# Matching a chosen minimum direct gap within crystals of space group R32 that contain oxygen

The search covers 10 crystals of space group R32 that contain oxygen, looking for a minimum direct gap of 2.75 eV give or take 0.10 eV. Each candidate is calculated in turn, with PBEsol in FLEUR. Relaxation of the structures was done first, with PBE. Each candidate's mean atomic mass is known beforehand. The values are as follows.

```
candidate  mean atomic mass (u)
GaInO3                     46.5
LaAl2BiO6                  49.8
AlGaO3                     28.9
YInO3                      50.3
YScO3                      36.4
ZnSnO3                     46.4
LaGa2BiO6                  58.3
AlInO3                     38.0
YAl2BiO6                   44.8
ScAlO3                     24.0
```

Earlier results for crystals of space group R32 that contain oxygen show that those with a higher mean atomic mass mostly have a smaller minimum direct gap. This guides the choice here, though the rule is drawn from crystals of space group R32 that contain oxygen only.

First candidate: YInO3. It gives 2.62 eV. Too low. The next candidate should have a lower mean atomic mass, so LaAl2BiO6 (49.8 u) is tried. It gives 2.71 eV. This crystal is the one sought. The search is complete after two runs.